## Biaxial strain in the (0001) plane needed for a given volume per atom in ZnCdSe2 (P3m1)

Which biaxial strain in the (0001) plane gives ZnCdSe2 (P3m1) a volume per atom of 25.386 Å³, to within 0.020 Å³? Stillinger-Weber runs in LAMMPS 22 Jul 2025 settle this. Only the settings -0.5, 0, +0.5 and +1 % are available for runs.

First run: 0 %, giving 25.079 Å³.

+0.5 % is chosen next, because the value is too low and stretching a crystal usually gives it more volume. It gives 25.239 Å³.

By a straight line through the last two points, the target lies at about +0.96 %. +1 % is nearest and gives 25.397 Å³.

The target is met at +1 % (25.397 Å³) after three runs.